**Searching among crystals that contain magnesium for a chosen band gap**

Among 15 crystals that contain magnesium, is there one whose band gap comes to 3.64 eV, within 0.20 eV? The band gap of each candidate is worked out in turn, using optB88-vdW in CP2K. Here are the candidates alongside their mean nearest-neighbour distance, as found in earlier calculations.

```
candidate     structure  mean nearest-neighbour distance (Å)
MgBrF          P6_3/mmc                                 2.17
Mg3ZnSe4          Pm-3m                                 2.75
MgRh          CsCl type                                 2.71
MgZn3Te4           P3m1                                 2.71
MgAg2          P6_3/mmc                                 2.87
MgAgN      half-Heusler                                 2.41
MgAg2              C2/c                                 2.89
MgZnSe2           P-4m2                                 2.53
NaLiMg2F6          Amm2                                 2.04
MgO              P4/mmm                                 2.01
MgCO3              R-3c                                 1.46
MgO2               Pa-3                                 1.72
MgB2             P6/mmm                                 2.03
SrMg2Sb2          P-3m1                                 3.00
MgZnSe2             R3m                                 2.52
```

Looking at earlier results for crystals that contain magnesium, a larger mean nearest-neighbour distance generally comes with a smaller band gap. This trend, limited to crystals that contain magnesium, shapes the search. The first candidate is MgZn3Te4, with a band gap of 1.08 eV. To bring the value up, the next choice has a smaller mean nearest-neighbour distance: MgBrF, at 2.17 Å, giving 3.54 eV. This is the crystal being sought, so the search ends here.